The task is to find the biaxial strain in the (10-10) plane that brings the mean nearest-neighbour distance of GaSb (wurtzite) to 2.605 Å, within 0.002 Å. Calculations with PET-OMAD-S in UPET 0.3.1 answer it. We restrict the search to -3, -2, -1 and 0 %, since the setup allows runs at these settings only.

The first result is 2.643 Å, at 0 %.

The result so far is too high. Since stretching a crystal usually moves its atoms apart, the search moves to −2 %, which gives 2.619 Å.

Drawing a straight line through the last two results, we expect the target at about −3.2 %. The closest setting we can use is −3 %, which gives 2.605 Å.

This is within the tolerance, so the search ends.